### Screening of crystals that contain yttrium for a target volume per atom

A volume per atom of 14.9 Å³, within 0.8 Å³, is sought among 14 crystals that contain yttrium. For this purpose, the candidates are calculated individually with Quantum ESPRESSO 7.5 at the PBE level. The candidates are listed below together with their mean atomic masses, which are known in advance.

```
candidate,structure,mean atomic mass (u)
YAlO3,I4/mcm,32.78
LaY3N4,Pm-3m,57.71
LaY3Zr4O14,R-3m,45.20
YSc2In2N5,R-3m,47.85
Y4GaN5,R-3m,49.54
YAl8Ni4,I4/mmm,41.50
Y2Zr2O7,Fd-3m,42.93
YSc2GaN4,I-4m2,38.07
YW6P4Cl4,P-1,97.18
YScAl2O6,R32,28.38
LuYN2,P4/mmm,72.97
YBi2,Cmce,168.96
Y2MgSe4,P-6m2,74.00
La3YZr4O14,R-3m,49.75
```

For crystals that contain yttrium, a higher mean atomic mass has been found in earlier results to go mostly with a larger volume per atom, and the selection was guided accordingly.

The first candidate is LaY3Zr4O14, for which a volume per atom of 13.6 Å³ is obtained. With the result below the target, La3YZr4O14 is selected next for its higher mean atomic mass of 49.75 u. This yields 14.3 Å³. As this value lies within the tolerance of the target, the search among the crystals was concluded with this candidate.